I search for the thickness of a film with (100) faces at which the electron affinity of SrBrF (P4/nmm) comes to 1.16 eV, accepting a deviation of 0.02 eV. Each run is an r2SCAN calculation in GPAW. Runs are only possible at 4.2, 6.3, 8.3 and 10.4 Å.

Starting at 8.3 Å, I get 1.21 eV. Too high. I need a second run to see which way to move, and at 4.2 Å I obtain 1.91 eV. That moved away from the target. I turn back and run at 10.4 Å, which gives 1.15 eV. The result lies within the tolerance, and I end the search.